We seek, among 10 films that contain zinc, one with a surface energy of 1.184 J/m² (tolerance 0.070 J/m²). Candidates are calculated one by one with r2SCAN in VASP 6.6.1.

For reference, earlier calculations provide the mean nearest-neighbour distance of every candidate:

| candidate | crystal structure | film | mean nearest-neighbour distance (Å) |
|---|---|---|---|
| MgZn3Cd2S6(10-10) | P31m | 11.7 Å | 2.3452 |
| ZnCdHgTe3(100) | Imm2 | 4.5 Å | 2.6764 |
| LiZn3(0001) | P6_3/mmc | 4.3 Å | 2.6462 |
| Zn5Te4Se(010) | Cm | 8.5 Å | 2.5275 |
| Ta2ZnO6(001) | P4_2/mnm | 18.3 Å | 1.9322 |
| ZnNi(110) | P4/mmm | 5.7 Å | 2.4404 |
| ZnSe(110) | zinc blende | 8.0 Å | 2.3995 |
| ZnO(110) | zinc blende | 8.1 Å | 1.9207 |
| MgZn2CdO4(010) | Amm2 | 12.0 Å | 1.9472 |
| CaZnF4(001) | I4_1/a | 11.0 Å | 1.9820 |

Earlier results for films that contain zinc show that those with a larger mean nearest-neighbour distance mostly have a lower surface energy. This guides the choice.

We begin with ZnCdHgTe3(100), which gives 0.197 J/m².

The value is too low. Moving to a smaller mean nearest-neighbour distance, MgZn3Cd2S6(10-10) (2.3452 Å) gives 0.410 J/m².

Too low. We therefore take CaZnF4(001), whose mean nearest-neighbour distance is smaller (1.9820 Å), and obtain 0.613 J/m².

Since the value falls short of the target, we choose a smaller mean nearest-neighbour distance: ZnO(110) (1.9207 Å), which gives 1.163 J/m².

This crystal therefore meets the requirement, which ends the search.